Searching among crystals of space group R3m that contain sulfur for a given elastic constant C44

Calculations with PBEsol, carried out in VASP for one candidate after another, are used to find which of 10 crystals of space group R3m that contain sulfur has an elastic constant C44 of 17 GPa within 1 GPa.

The table that follows lists the mean nearest-neighbour distance of each candidate, taken from earlier calculations.

```
candidate    mean nearest-neighbour distance (Å)
KNbS3                                     2.4984
GaHgSbS                                   2.4653
Zn3Cd2Te2S3                               2.4357
Zn3Cd2Se2S3                               2.3992
MgS                                       2.4449
ZnAlPS                                    2.3149
ZnInPS                                    2.3904
Cd4Te2SeS                                 2.6549
MgCdS2                                    2.4650
MgZn2BeS4                                 2.2495
```

Among crystals of space group R3m that contain sulfur, a larger mean nearest-neighbour distance has mostly gone together with a lower elastic constant C44 in earlier results, and the search makes use of this.

We begin with ZnAlPS, which gives 35 GPa.

Above the target as it is, this result calls for a crystal with a larger mean nearest-neighbour distance. The choice falls on KNbS3, with 2.4984 Å, which gives 12 GPa.

The linear estimate from the last two results is a mean nearest-neighbour distance of about 2.4585 Å. Closest to this among those left is MgCdS2 at 2.4650 Å, giving 15 GPa.

Drawing a straight line through the last two points, one expects the target at a mean nearest-neighbour distance of roughly 2.4427 Å. The nearest remaining crystal is MgS, with 2.4449 Å, which yields 17 GPa.

Since this falls within the tolerance, the search is complete and this crystal is the answer.